## Tuning the band gap of CdTe (wurtzite) by thickness of a film with (10-10) faces

For CdTe (wurtzite), we seek the thickness of a film with (10-10) faces giving a band gap of 1.189 eV, with a tolerance of 0.030 eV, from PBE calculations carried out in VASP 6.6.1. Calculations are available only at 4, 8.1, 12.1 and 16.2 Å.

At 4 Å, the first calculation yields 1.698 eV. At the extreme setting the first result was too high, which leaves settings on one side only. The next run, at 12.1 Å, gave 1.193 eV. This value falls within the tolerance, and no further runs are needed.